We search for the biaxial strain in the (100) plane that brings the mean nearest-neighbour distance of ThPt2Si2 (I4/mmm) to 2.5548 Å. The tolerance is 0.0040 Å. All runs use PBEsol in the unnamed code. Runs are possible only at -3.6, -2.4, -1.2 and 0 %.

First run: at 0 %, the value is 2.5764 Å.

The value so far is too high. We know that stretching a crystal usually moves its atoms apart. This points to -1.2 % as the next setting. It gives 2.5570 Å.

This is within the tolerance of the target, 2.5548 Å. The search ends here, after two runs.